We have 12 crystals of space group R3m that contain carbon and want one with a density of 7.661 g/cm³, give or take 0.200 g/cm³. The density is obtained from revPBE calculations in SIESTA, for one candidate after another. The table below gives the known mean atomic mass of each candidate.

```
candidate  mean atomic mass (u)
Ge3Pb3C2                 107.94
TiVCN                     31.21
Ge3Sn3C2                  74.76
TiNbCN                    41.70
Nb2Ge3C5                  46.38
HfTi3P3C                  53.38
Ta3Nb2C5                  78.87
TiTaCN                    63.71
Si3Ge3C2                  40.77
Nb2Si3C5                  33.01
TiCrCN                    31.47
TiWCN                     64.43
```

We choose with a rule drawn from earlier results for crystals of space group R3m that contain carbon: a higher mean atomic mass mostly means a higher density.

The first candidate is TiVCN, with a density of 5.446 g/cm³.

To bring the value up, we pick HfTi3P3C, whose mean atomic mass of 53.38 u is higher. This yields 5.932 g/cm³.

Since this falls short, we choose a candidate with a higher mean atomic mass, namely Ge3Sn3C2 (74.76 u). Its result is 5.793 g/cm³.

This is a step in the wrong direction: Ge3Sn3C2 departs from the target despite the rule of thumb. So the mean atomic mass does not decide everything, and we carry on. To bring the value up, we pick Ge3Pb3C2, whose mean atomic mass of 107.94 u is higher. This yields 7.734 g/cm³.

That matches 7.661 g/cm³ within the tolerance, so this crystal is the one sought, found after four runs.